Using mBJ in VASP 6.6.1, I looked for the share of Al replaced by In at which the band gap of Al3GaO6 (Cm) equals 3.554 eV to within 0.200 eV. Before these calculations, I had relaxed the crystal structures with PBE. The settings available to me were limited to 0, 33.3, 66.7 and 100 %.

My first run, at 0 %, gives 5.491 eV. At the edge of the available range, the first setting gives a value above the target. The search is thus restricted to one side. Setting 66.7 % is tried next and yields 3.110 eV. 0 % and 66.7 % lie on either side of the target, so 33.3 % is the natural next step. It gives 4.031 eV. Here the search comes up empty. The results for 33.3 % and 66.7 %, two neighbouring settings, lie on either side of the target of 3.554 eV, but both fall outside the tolerance. 66.7 % is the closer, giving 3.110 eV, and a straight line between the two reaches the target near 51 %.